Strain along [001] under uniaxial stress as a control on the uniaxial stress of W7Mo (P-4m2)

Calculations with PBE in GPAW serve to locate the strain along [001] under uniaxial stress at which W7Mo (P-4m2) reaches a uniaxial stress of −4.8 GPa, within 0.8 GPa. Only the settings -1.6, -0.8, +0.8 and +1.6 % were available for the runs.

At +1.6 %, the first run yields 8.0 GPa. So far the result is too high, and because more stretching needs more tensile stress, the search moves to +0.8 %. There the calculation gives 4.1 GPa. The last two runs, joined by a straight line, point to about −1.03 %. The run is made at −0.8 %, the nearest available setting, with a result of −4.3 GPa. That result lies close enough to −4.8 GPa, so no further run is needed.